The aim is to establish the biaxial strain in the (0001) plane for which the mean nearest-neighbour distance of Ta3Nb3AlPt (R3) lies within 0.001 Å of 2.655 Å. To this end, runs at several settings were made with r2SCAN in VASP. Calculations can be performed only at the following settings: 0, +0.75, +1.5 and +2.25 %.

A first calculation at 0 % yields 2.650 Å.

The value obtained so far is too low. Since stretching a crystal usually moves its atoms apart, the next run is made at +0.75 %, which gives 2.654 Å.

The result is thus close enough to the target, and the search is complete after two runs.